The aim here is to find which of 12 crystals that contain molybdenum has a formation energy of -0.4612 eV/atom within 0.1000 eV/atom, calculating the formation energy with PBE in Quantum ESPRESSO for one candidate at a time. Previous calculations supply the volume per atom for all candidates, listed in the table that follows.

```
candidate        structure  volume per atom (Å³)
Al2Mo         antifluorite                 18.80
Cr2FeCoMo2B4          P2/m                  9.63
MoSi2               P6_222                 13.52
TiMoN2                R-3m                  9.83
HfTi2MoO8             P422                 10.29
WMo3                P4/mmm                 15.87
RbYMo2O6            P4/mmm                 12.59
NiMoSi        half-Heusler                 14.64
Ti3MoN2               C222                 12.56
BaHfMoO6             F-43m                 14.62
WMoN2                 Pmm2                 10.27
WMoSe6                P4mm                 37.10
```

The choice of candidates was guided by a trend seen earlier for crystals that contain molybdenum: where the volume per atom is larger, the formation energy is mostly higher as well. The first candidate is TiMoN2, whose formation energy comes out as -0.9521 eV/atom. Since the result lies below the target, the next candidate has a larger volume per atom. It is MoSi2, at 13.52 Å³, and it gives -0.4663 eV/atom. This is the crystal that was sought, and the search ends here.